Using LDA in SIESTA, I searched 14 films with (11-20) faces that contain cobalt for a net spin moment per atom of 0.20 μB, within 0.04 μB, one calculation at a time. The structures themselves come from an earlier relaxation with PBEsol.

The table below lists the density of states near the Fermi level for every candidate, taken from earlier calculations.

| candidate | crystal structure | film | DOS within 0.2 eV of the Fermi level (states/eV per atom) |
|---|---|---|---|
| CoNi(11-20) | R-3m | 3.7 Å | 1.626 |
| CoPt(11-20) | R-3m | 6.7 Å | 1.381 |
| Al3Co(11-20) | R-3m | 7.0 Å | 0.750 |
| CoRu3Mo3(11-20) | R3m | 6.7 Å | 1.214 |
| CoRh(11-20) | WC type | 6.5 Å | 1.706 |
| FeCoNi(11-20) | P3m1 | 4.9 Å | 1.315 |
| CoPtO2(11-20) | R-3m | 7.0 Å | 0.634 |
| Al3Co3Cu3Ir(11-20) | – | 8 Å, Co at the surface | 0.824 |
| ZnCoSO(11-20) | P3m1 | 6.9 Å | 0.733 |
| CoAg(11-20) | WC type | 8.0 Å | 1.091 |
| AlCo(11-20) | WC type | 8.1 Å | 0.876 |
| CoPd(11-20) | R-3m | 9.2 Å | 1.296 |
| Mn2Co2SiGe(11-20) | P-6m2 | 7.9 Å | 0.953 |
| CoRu(11-20) | R-3m | 6.4 Å | 1.556 |

Earlier results for films with (11-20) faces that contain cobalt show that those with a higher density of states near the Fermi level mostly have a larger net spin moment per atom, and I used this to guide my choice.

The first candidate is FeCoNi(11-20), and its net spin moment per atom comes out as 1.68 μB. The value is too high, so the next candidate has a lower density of states near the Fermi level: CoPtO2(11-20), at 0.634 states/eV per atom, giving 0.17 μB. With this, the search is over: this crystal is the one I was after.